The aim is to find the share of In replaced by Al at which the mean nearest-neighbour distance of GaInP2 (Cm) reaches 2.373 Å, to within 0.002 Å. This is determined from calculations with PET-MAD-S 1.6 in UPET 0.3.1. Runs can be carried out at 0, 33.3, 66.7 and 100 %, and nowhere in between.

The first run, at 33.3 %, gives 2.387 Å. As the result is too high and the direction is not yet known, a further run is made at 100 %. This gives 2.364 Å. The last two runs, joined by a straight line, reach the target at approximately 74 %. The next run is therefore at 66.7 %, which gives 2.372 Å. As this is within the tolerance around the target, the search ends.